**PbZrO3 (Cmcm): matching a target density by varying the strain along [100] under uniaxial stress**

The question was at which strain along [100] under uniaxial stress the density of PbZrO3 (Cmcm) reached 7.87 g/cm³, within 0.01 g/cm³. We answered it with PET-OMat-S calculations in UPET. We could run the calculations at 0, +0.8, +1.6 and +2.4 % and at no other settings.

The first run was at 0 %. It gave 7.97 g/cm³. We had a value that was too high. The physics was clear: stretching a crystal usually lowers its density. So +0.8 % came next. Its result was 7.93 g/cm³.

That moved toward the target, but too little. We went further, to +2.4 %. It gave 7.87 g/cm³. That met the tolerance. The search was over after three runs.